**Looking through films with (11-20) faces for the required electron affinity**

The task is to find, among 12 films with (11-20) faces, a crystal whose electron affinity is 3.90 eV to within 0.04 eV. Each candidate is calculated separately using Quantum ESPRESSO with PBE. All structures were relaxed beforehand with PBEsol, and I kept them fixed for the calculations reported here.

For each candidate, the band gap from earlier calculations is listed below.

```
candidate          crystal structure                    film  band gap (eV)
MgTe(11-20)                        –  9 Å, Te at the surface           2.75
CaMg2Bi2(11-20)                P-3m1                   9.5 Å           0.64
TlBiTeSe(11-20)                  R3m                   8.7 Å           0.88
ZnCd2Te2Se(11-20)               P3m1                   8.8 Å           1.45
InN(11-20)                         –  7 Å, In at the surface           0.54
CaZn2Sb2(11-20)                P-3m1                   8.8 Å           0.74
CdPbSeS(11-20)                   R3m                   4.0 Å           1.76
Al2O3(11-20)                     R-3                   9.6 Å           3.73
LiYS2(11-20)                    R-3m                   7.7 Å           2.22
BiSb(11-20)                      R3m                   6.7 Å           0.19
MgGeN2(11-20)                   P3m1                  11.2 Å           0.73
AlGaInSb3(11-20)                P3m1                   8.9 Å           0.72
```

Among films with (11-20) faces, earlier results show that a larger band gap mostly goes with a smaller electron affinity. I let this guide which candidate to try.

The first candidate is InN(11-20), with an electron affinity of 4.81 eV. The value is above the target. I therefore chose LiYS2(11-20), with its larger band gap of 2.22 eV, and got 2.81 eV. A straight line through the last two results puts the target at a band gap of about 1.30 eV. Of the remaining candidates, ZnCd2Te2Se(11-20) comes nearest (1.45 eV), and it gives 3.88 eV. This is the crystal I was looking for, so the search ends after three runs.